**Searching over pressure for a target Fermi velocity in Rh (fcc)**

For Rh (fcc), we look for the pressure that gives a Fermi velocity of 6.47 ×10⁵ m/s (within 0.03 ×10⁵ m/s). Calculations with r2SCAN in the unnamed code will tell us. Our choice is limited to 0, 5, 10 and 15 GPa. Any other setting is outside what we can compute.

We begin with a run at 5 GPa. It returns 6.53 ×10⁵ m/s.

We are too high, and one point says nothing about the slope. Next we run at 0 GPa, and get 6.38 ×10⁵ m/s.

None of the settings gives a result within the tolerance. The target of 6.47 ×10⁵ m/s is bracketed by the neighbours 0 GPa and 5 GPa. Of these, 5 GPa comes closest, with 6.53 ×10⁵ m/s. If we join the two results by a straight line, the target sits at about 3.0 GPa.